## Adjusting the biaxial strain in the (100) plane to obtain a chosen volume per atom for Ni2SiGe (P2_1/m)

At which biaxial strain in the (100) plane does the volume per atom of Ni2SiGe (P2_1/m) come to 12.40 Å³, within 0.02 Å³? This is determined here by calculations with PBEsol, carried out in VASP 6.6.1. Only the settings -1.6, -0.8, 0, +0.8 and +1.6 % were available for the runs.

The search begins at +1.6 %, with a result of 12.70 Å³. At this point the result is too high. It is known that stretching a crystal usually gives it more volume. This points the search toward 0 %, where the value is 12.48 Å³. According to a straight line through the previous two runs, the target lies at about -0.58 %. At -0.8 %, the setting closest to this, the calculation gives 12.40 Å³. This meets the target of 12.40 Å³ within the tolerance, so the search stops after three runs.